# Finding the strain along [001] under uniaxial stress that gives ZnSe (zinc blende) a chosen volume per atom

The question is which strain along [001] under uniaxial stress brings the volume per atom of ZnSe (zinc blende) to 22.336 Å³, within 0.010 Å³. Runs with WC in Quantum ESPRESSO 7.5 are used to find it. The available runs cover the settings -2, -1, 0, +1 and +2 %. No other setting can be run.

The first run, at 0 %, gives 22.285 Å³. The last result was too low. The correction follows from the fact that stretching a crystal usually gives it more volume. The next run was made at +2 %. This gave 22.386 Å³. A linear estimate from the last two results points to about +1.0 %. The run at +1 %, the closest available setting, gives 22.332 Å³. With this result, the target of 22.336 Å³ is met within the tolerance. The search is complete.